## Adjusting the biaxial strain in the (010) plane to obtain a target density for ZrTiPt2Si4 (Pm)

Calculations with PBE in VASP were used to establish the biaxial strain in the (010) plane at which ZrTiPt2Si4 (Pm) attained a density of 8.751 g/cm³, with a tolerance of 0.010 g/cm³. The grid of settings comprised -1.5, -0.75, 0, +0.75 and +1.5 % only.

Starting at 0 %, we obtained 8.687 g/cm³. The run so far had given a value that was too low. The next setting, -1.5 %, was taken on the side indicated because stretching a crystal usually lowers its density. It yielded 8.806 g/cm³.

A linear estimate from the last two runs placed the target near -0.81 %, so the next run was made at -0.75 %, the closest available setting. It gave 8.746 g/cm³. This lay close enough to the target of 8.751 g/cm³, and the search stopped after three runs.